### On the biaxial strain in the (001) plane required for a target minimum direct gap in TlAgI2 (I4/mcm)

The question addressed here is at which biaxial strain in the (001) plane the minimum direct gap of TlAgI2 (I4/mcm) equals 1.260 eV to within 0.005 eV. Calculations with AM05 in Quantum ESPRESSO are used to answer it. The crystal structures had been relaxed beforehand with PBEsol. The available runs are restricted to the settings -1, -0.5, 0, +0.5 and +1 %.

A first calculation at +1 % gives 1.239 eV. Because the initial run was made at the extreme setting and its value was too low, the search could continue in one direction only. At +0.5 % the value is 1.262 eV. This lies within the tolerance, and the search is complete after two runs. The setting for exactly 1.260 eV, interpolated between the runs, is about +0.543 %.